**Finding the share of Sb replaced by As that gives LiAgSnSb2 (P-4m2) a chosen mean nearest-neighbour distance**

This section looks for the share of Sb replaced by As that gives LiAgSnSb2 (P-4m2) a mean nearest-neighbour distance of 2.6787 Å, allowing a tolerance of 0.0030 Å. The calculations were carried out with PBE in VASP 6.6.1. For this part of the report, the only settings that could be modelled were 0, 25, 50, 75 and 100 %.

The search began with a run at 100 %, giving 2.6727 Å.

The first run used the setting at one end of the available range, and the value it gave was too low. This meant that only the settings on one side of it were left to try, so the next run used 50 %, which gave 2.7145 Å.

With the target between the results for 50 % and 100 %, a run at 75 % was the obvious next step. It gives 2.6807 Å.

As this falls within the tolerance, no further runs were needed.

An interpolation between the runs suggests that exactly 2.6787 Å corresponds to about 81.2 %.